Searching crystals that contain palladium for a crystal with a wanted density

Which of 8 crystals that contain palladium has a density of 10.48 g/cm³, within 0.10 g/cm³? We calculate the density one candidate at a time with MACE-MPA-0 in MACE 0.3.16.

For all candidates, the mean atomic mass is known in advance:

\begin{tabular}{lr}
\hline
candidate & mean atomic mass (u) \\
\hline
Pd8PI (P-4) & 100.9 \\
GaPd3 (Cu3Au type) & 97.2 \\
Ni5Cu4Pd3Sn4 (Pmmm) & 83.9 \\
In2Au6PdBi (P3m1) & 172.7 \\
AlPd8 (I4/mmm) & 97.6 \\
Pd2Ir2SiGe (P3m1) & 116.3 \\
NiPdRuSi6 (P3m1) & 48.3 \\
InPd (CsCl type) & 110.6 \\
\hline
\end{tabular}

In earlier results for crystals that contain palladium, candidates with a higher mean atomic mass were mostly those with a higher density. This informs which one we try next.

The first result, for In2Au6PdBi, is 13.02 g/cm³.

The value is above the target. The next candidate should have a lower mean atomic mass. Pd2Ir2SiGe has 116.3 u, and it gives 12.72 g/cm³.

To bring the value down, the search moves to a lower mean atomic mass and takes Ni5Cu4Pd3Sn4 (83.9 u), which gives 9.73 g/cm³.

A straight line through the last two results puts the target at a mean atomic mass of about 92.0 u. The closest remaining candidate is GaPd3 (97.2 u), which gives 10.53 g/cm³.

With this result the crystal meets the target of 10.48 g/cm³, and we stop after four runs.